## The pressure at which Al2Fe3Mo3C2 (P-4m2) reaches a given maximum atomic spin moment

Let us ask at what pressure the maximum atomic spin moment of Al2Fe3Mo3C2 (P-4m2) equals 2.66 μB, allowing a tolerance of 0.01 μB. The answer comes from calculations with LAK, made in VASP. The geometry of each crystal comes from an earlier relaxation with PBE, which is a different method from the one used here. We are restricted to the settings 0, 2, 4 and 8 GPa, since these are the only ones for which calculations can be run.

Starting at 0 GPa, we find 2.68 μB. A value that is too high at the very edge of the range leaves only one side to search. Of the settings on that side, 4 GPa comes next. It gives 2.64 μB. A linear estimate from the last two runs places the target near 2.0 GPa. We take the nearest available setting, 2 GPa, and obtain 2.66 μB. That is within the tolerance, and the search stops here.